Searching crystals of space group I4_1/amd for a target formation energy

Which of 8 crystals of space group I4_1/amd has a formation energy of -3.002 eV/atom, within 0.100 eV/atom? Each candidate is calculated in turn. The calculations use AM05 in SIESTA 5.4.2.

The mean nearest-neighbour distance of every candidate is known from earlier calculations. It is listed below.

| candidate | mean nearest-neighbour distance (Å) |
|---|---|
| HfNbC2 | 2.26 |
| HfO2 | 2.05 |
| SiO2 | 1.76 |
| LiBiTe2 | 3.09 |
| ZrHfC2 | 2.31 |
| LuPO4 | 1.67 |
| ScPO4 | 1.65 |
| NaBiTe2 | 3.13 |

Earlier results cover crystals of space group I4_1/amd. In them, a higher formation energy usually accompanies a larger mean nearest-neighbour distance. That trend guides which candidate comes next.

The opening candidate is HfNbC2, with a result of -0.855 eV/atom.

That is too high. The next candidate has a smaller mean nearest-neighbour distance. It is ScPO4, with a mean nearest-neighbour distance of 1.65 Å. It gives -3.040 eV/atom.

The match is found. The search ends here, after two runs.